Among 11 crystals of space group Pmc2_1, one with a volume per atom of 35.735 Å³, within 0.800 Å³, is to be found. Candidates are calculated one at a time with r2SCAN in the unnamed code. Listed below is the mean atomic mass of each candidate, known beforehand.

```
candidate  mean atomic mass (u)
GaInSbN                   80.08
AlInAs2                   72.91
HgCdTe2                  142.05
ZnBeSe2                   58.08
Ni3PdSi4                  49.35
MgZnTe2                   86.22
ZnCdSnO4                  51.50
NaInSnO4                  45.79
Nb3BC                     60.31
HfPdSi2                   85.27
WMoC2                     75.95
```

Previous results for crystals of space group Pmc2_1 indicate that a higher mean atomic mass mostly comes with a larger volume per atom. Candidates were chosen with this in mind. For AlInAs2, taken first, the volume per atom is 25.479 Å³. Below target, so the next candidate has a higher mean atomic mass: MgZnTe2 at 86.22 u, giving 31.186 Å³. The result is too low, so a crystal with a higher mean atomic mass is taken next: HgCdTe2, with 142.05 u. It gives 35.407 Å³. This crystal is the one sought, and the search ends.